Among 9 crystals of space group P6/mmm, one is sought whose density lies within 0.40 g/cm³ of 3.07 g/cm³. Candidates are calculated one after the other, using r2SCAN in VASP. The table below gives the known mean atomic mass of every candidate.

| candidate | mean atomic mass (u) |
|---|---|
| Os | 190 |
| La2O3 | 65 |
| Cu | 64 |
| BaAu2H2 | 107 |
| Sc | 45 |
| Y | 89 |
| Li | 7 |
| In | 115 |
| Ru | 101 |

Earlier data on crystals of space group P6/mmm link the mean atomic mass to the density. A higher mean atomic mass there mostly means a higher density. This directs the search.

1. The first run is for Ru. Its density is 12.08 g/cm³.
2. The result is above the target. The next candidate should have a lower mean atomic mass. Sc, at 45 u, gives 3.02 g/cm³.

This crystal is the one sought. The search ends.